Target: an effective hole mass of 0.11 mₑ, within 0.01 mₑ, among 10 crystals that contain arsenic. Each candidate is calculated in turn with r2SCAN in the unnamed plane-wave code. Earlier calculations give the following values of minimum direct gap for the candidates.

\begin{tabular}{lr}
\hline
candidate & minimum direct gap (eV) \\
\hline
Al6SbAs3P2 (P3m1) & 0.95 \\
In4AsP3 (P3m1) & 0.74 \\
AlGa2AsP2 (Imm2) & 2.16 \\
NbAsO4 (P-1) & 2.61 \\
Al4GaAs5 (Cm) & 2.21 \\
Al4SbAsP2 (I-42m) & 1.43 \\
AlGa3InAs5 (R3m) & 0.53 \\
CaGaAsO (P6\_3mc) & 2.20 \\
AlGa2In3As6 (P3m1) & 0.35 \\
ZnInAsSe (R3m) & 0.61 \\
\hline
\end{tabular}

Among crystals that contain arsenic, a larger minimum direct gap has mostly gone with a larger effective hole mass in earlier results. The choice is guided by this.

The first candidate is ZnInAsSe, with an effective hole mass of 0.13 mₑ.

Since the last value exceeds the target, a candidate with a smaller minimum direct gap is chosen. AlGa3InAs5 (0.53 eV) gives 0.15 mₑ.

Against the rule of thumb, AlGa3InAs5 moved the result away from the target. Clearly the minimum direct gap is not the only factor, and the search goes on. Since the last value exceeds the target, a candidate with a smaller minimum direct gap is chosen. AlGa2In3As6 (0.35 eV) gives 0.11 mₑ.

This crystal is the one sought, and the search ends.